# Screening crystals that contain germanium by minimum direct gap

The question was which of 9 crystals that contain germanium has a minimum direct gap of 1.730 eV, within 0.100 eV. The minimum direct gap had to be calculated with PBE in GPAW for one candidate at a time. The following table gives the volume per atom of the candidates, taken from earlier calculations.

\begin{tabular}{lr}
\hline
candidate & volume per atom (Å³) \\
\hline
Si4GePbN8 (R3m) & 9.9 \\
Ge3As4 (P-43m) & 24.0 \\
GeSnTeSe (P4mm) & 28.6 \\
GeSnS2 (R3m) & 23.0 \\
HfSi2GeN4O2 (P1) & 14.1 \\
SiGeSn4O8 (P3m1) & 16.7 \\
Ge3Sn2Te5 (C2/m) & 29.2 \\
NaInGeF6 (F-43m) & 16.5 \\
Hf4SiGeSn2O16 (Pmmm) & 11.8 \\
\hline
\end{tabular}

Among crystals that contain germanium, a larger volume per atom has mostly gone together with a smaller minimum direct gap in earlier results, and this guided the search.

Starting with Ge3Sn2Te5, I obtained a minimum direct gap of 0.186 eV. This value is too low. A smaller volume per atom was called for, so I chose GeSnS2, at 23.0 Å³, which gave 0.347 eV. As the value was too low, I moved to NaInGeF6, whose volume per atom of 16.5 Å³ is smaller. It gave 3.999 eV. As the value was too high, I moved to SiGeSn4O8, whose volume per atom of 16.7 Å³ is larger. It gave 1.507 eV. I regret that the search ended without finding a crystal that meets the requirement. By the rule that guided it and by the results obtained, the volume per atom of the wanted crystal should fall between 16.5 Å³ and 16.7 Å³. No untried candidate lies in that interval. Of all the crystals computed, SiGeSn4O8 came closest, with 1.507 eV.